The volume per atom of HfMoCN (P3m1) depends on the share of Mo replaced by W, and MACE-MPA-0 runs in MACE are used to find where it reaches 11.190 Å³, within 0.008 Å³. The workflow accepts 0, 33.3, 66.7 and 100 % as settings and no others.

At 33.3 %, the first run yields 11.313 Å³.

With one result too high and no direction known, the next run goes to 0 %. It gives 11.341 Å³.

The direction was wrong. A run at 100 %, on the opposite side, gives 11.187 Å³.

With this result inside the tolerance, the workflow finishes after three runs.

By interpolation, the setting for exactly 11.190 Å³ is about 98.4 %.